The pressure at which GeSb2Te4 (I-4m2) attains a mean nearest-neighbour distance of 2.982 Å, within 0.002 Å, is sought through calculations with MACE-MPA-0 in MACE. The runs are restricted to 0, 0.5, 1, 1.5 and 2 GPa.

The search starts at 2 GPa, with 2.960 Å. The value so far is too low. Since pressure usually brings the atoms closer together, the next run uses 1.5 GPa, which gives 2.971 Å. A straight line through the last two runs reaches the target at about 1.00 GPa, and the nearest available setting, 1 GPa, gives 2.982 Å. As this lies within the tolerance, no further runs are needed. The search took three runs.